Goal: among 11 crystals of three elements, find one whose band gap is 2.76 eV within 0.10 eV. Method: HSE03 calculations in VASP 6.6.1, one candidate after another. The crystal structures were relaxed beforehand with a different method, PBE.

The mean atomic mass is known for all candidates and is given below.

| candidate | structure | mean atomic mass (u) |
|---|---|---|
| Hg2SeS | P3m1 | 128 |
| Ga8AsP7 | F-43m | 53 |
| TiSnO4 | P2_1/c | 38 |
| HfSnO4 | Cmmm | 60 |
| TiGeO3 | Amm2 | 34 |
| LuNbO4 | P-4m2 | 55 |
| CsPbCl3 | cubic perovskite | 89 |
| HfTiN2 | P4/mmm | 64 |
| AlGa3Sb4 | Cm | 90 |
| Rb3AuO2 | R-3c | 81 |
| Y2SO2 | P-3m1 | 48 |

For crystals of three elements, earlier results give a useful rule: when the mean atomic mass is higher, the band gap is mostly smaller. The choice below follows this rule. First, Rb3AuO2 is calculated. The result is a band gap of 2.99 eV. The value exceeds the target, so a crystal with a higher mean atomic mass comes next. For CsPbCl3, with 89 u, the result is 2.74 eV. The value is within the tolerance. This crystal is therefore the one sought, and the search ends after two runs.